Calculations with optB88-vdW in CP2K 2026.2 are used to identify, among 11 crystals of space group Pm-3m, a crystal with a mean nearest-neighbour distance of 3.1899 Å, within 0.0400 Å. Candidates are taken one at a time.

Known values of the mean atomic mass for all candidates are given in the table.

```
candidate  mean atomic mass (u)
SrB6                       21.8
SrP6                       39.1
Ba4Te3S                   120.5
KLi3F4                     17.0
Sr4Te3S                    95.7
Sr3CdO4                    54.9
Ca4Te3S                    71.9
La3InN                    109.1
Na4ClF3                    23.1
Lu3InN                    130.7
CsRb3H4                    49.2
```

For crystals of space group Pm-3m, a higher mean atomic mass has in earlier results usually been accompanied by a larger mean nearest-neighbour distance. The next candidate was selected accordingly. For the first candidate, Na4ClF3, the mean nearest-neighbour distance comes out as 2.5027 Å. The value falls short of the target. The next candidate therefore has a higher mean atomic mass: Sr4Te3S, at 95.7 u, which gives 3.2712 Å. The result lies above the target, so Ca4Te3S, whose mean atomic mass is lower at 71.9 u, is calculated next. It yields 3.1097 Å. The search ended without a result. On the evidence of the computed values and the rule that guided the selection, the sought crystal would have a mean atomic mass between 71.9 u and 95.7 u, but none of the remaining untried candidates falls within that range. The closest value obtained was that of Ca4Te3S, at 3.1097 Å.